The aim here is to find the biaxial strain in the (0001) plane at which GaInBi2 (R3m) has a volume per atom of 33.6 Å³, within 0.1 Å³. The volume per atom was calculated with LDA in SIESTA. Runs could be performed only at -1.6, -0.8, 0, +0.8 and +1.6 %.

Starting at 0 %, we obtain 34.2 Å³. Our value is too high. We know that stretching a crystal usually gives it more volume, so the next setting to try is -0.8 %, and it yields 33.9 Å³.

The linear estimate based on the last two runs is about -1.60 %. At -1.6 %, the nearest setting available, the result is 33.5 Å³. This value is close enough to the target of 33.6 Å³, and no further runs are needed.